Determination of the share of Se replaced by Te that yields a target mean nearest-neighbour distance in ZrSnSe2S2 (single layer)

For ZrSnSe2S2 (single layer), the share of Se replaced by Te is sought that yields a mean nearest-neighbour distance of 2.61 Å, with a tolerance of 0.01 Å. Answers are obtained from PBEsol calculations carried out with VASP. Runs could be performed exclusively at 0, 25, 50, 75 and 100 %, and no intermediate settings were considered.

The first run, at 100 %, gives 2.65 Å. A result that is too high at the outermost setting leaves only one direction open. The subsequent run therefore used 50 %, for which the value was 2.61 Å. This falls within the tolerance, and the search is accordingly concluded.